## Choosing among crystals that contain tin by their maximum zone-centre phonon frequencies without LO shift

The task is to find, among 11 crystals that contain tin, one whose maximum zone-centre phonon frequency without LO shift is 350 cm⁻¹ to within 20 cm⁻¹. Each candidate is calculated separately with PBEsol in the unnamed plane-wave code.

We begin from earlier calculations, which give the following volume per atom for the candidates.

| candidate | volume per atom (Å³) |
|---|---|
| ZrSnPb2O6 (Pmm2) | 14.10 |
| NiSn (NiAs type) | 16.76 |
| AuSn (NiAs type) | 22.55 |
| InSn3 (I-42d) | 26.61 |
| BaSn5 (P6/mmm) | 28.98 |
| Cu2ZnSnS4 (I-42m) | 19.40 |
| InSn (NiAs type) | 28.31 |
| Li2SnF6 (P321) | 11.54 |
| Si2GeSn3N8 (Cm) | 11.00 |
| ZnSnAs2 (I-42d) | 25.02 |
| PdSn2 (fluorite) | 22.30 |

In crystals that contain tin, as earlier results show, the maximum zone-centre phonon frequency without LO shift is mostly lower where the volume per atom is larger. This points to which candidate to take. Our first choice is InSn3, and its maximum zone-centre phonon frequency without LO shift is 145 cm⁻¹. This is too low, so the next candidate should have a smaller volume per atom: PdSn2, with 22.30 Å³. It gives 142 cm⁻¹. The rule of thumb fails for PdSn2, whose result moved away from the target. So the volume per atom is not the whole story. We continue the search. Since the value is too low, we choose Cu2ZnSnS4, whose volume per atom is smaller, at 19.40 Å³. Its result is 343 cm⁻¹. This crystal meets the target of 350 cm⁻¹ within the tolerance, so it is the one we wanted.